AlGaAg2S4 (I-4): setting the volume per atom by way of the biaxial strain in the (001) plane

Using PET-OMAD-S in UPET, we look for the biaxial strain in the (001) plane that brings the volume per atom of AlGaAg2S4 (I-4) to 20.907 Å³, within 0.010 Å³. What we have to work with is a fixed set of settings, namely 0, +0.8, +1.6 and +2.4 %.

We start at 0 %, which gives 20.816 Å³. What we have so far is too low. Physics helps here: stretching a crystal usually gives it more volume. Following that, the next setting is +0.8 %, and it gives 20.902 Å³. That result is within the tolerance, and the search ends.